The goal is a crystal with a maximum atomic spin moment of 2.5 μB. A deviation of up to 0.1 μB is accepted. There are 8 crystals that contain germanium to choose from. We calculate them one by one with PBEsol in GPAW 26.7.0 with local orbitals.

The table below gives the density of states near the Fermi level of every candidate. These values come from earlier calculations.

```
candidate	structure	DOS within 0.2 eV of the Fermi level (states/eV per atom)
Hf3Co3Si2Ge	P-6	0.673
Co3RuSi3Ge	R3	0.703
Fe2CoGe	F-43m	0.474
RuGePb2O6	I4/m	0.519
SrZrFe4Ge4	C2/m	0.646
Mn3Ge	P6_3/mmc	1.332
SrHfFe4Ge4	C2/m	0.646
VGeSnC	P3m1	0.641
```

Earlier results for crystals that contain germanium show that those with a higher density of states near the Fermi level mostly have a smaller maximum atomic spin moment. This guides the choice of candidate.

The search begins with RuGePb2O6, which gives a maximum atomic spin moment of 1.1 μB.

The result is too low. We turn to a lower density of states near the Fermi level and choose Fe2CoGe (0.474 states/eV per atom). It yields 2.5 μB.

This meets the target of 2.5 μB, so the search ends here.